## Finding the biaxial strain in the (001) plane that gives SiO2 (rutile) a chosen density

Our task is to find the biaxial strain in the (001) plane at which SiO2 (rutile) has a density of 4.134 g/cm³, within 0.008 g/cm³. Calculations with PBEsol, run in Quantum ESPRESSO 7.5, will answer it. The choice is restricted to -0.8, 0, +0.8 and +1.6 %, since these are the only settings at which a run can be made.

The search opens with a run at 0 %, which gives 4.229 g/cm³.

So far the value is too high. Physics gives a clear hint here: stretching a crystal usually lowers its density. Following that hint, we move to +0.8 % and obtain 4.179 g/cm³.

By a straight-line estimate from the two latest runs, we need about +1.52 %. The closest setting is +1.6 %, which gives 4.129 g/cm³.

The search is finished, since this value is close enough to 4.134 g/cm³. It took three runs.